The question is which biaxial strain in the (001) plane gives Cu4SiSnO8 (P2/m) a strain normal to the plane of -1.15 %, allowing a deviation of 0.20 %. I answer it with UPET 0.3.1, at the PET-OMat-S level. The available settings are limited to -3, -1.5, +1.5 and +3 %. No other settings can be run.

The run at -3 % comes first and gives 2.56 %.

So far the result is too high. It is known that a crystal that is stretched in a plane usually gets thinner across it. This points me to +1.5 %, and that run gives -1.19 %.

This is within the tolerance, so I stop here.

If I interpolate between the runs, exactly -1.15 % falls at roughly +1.45 %.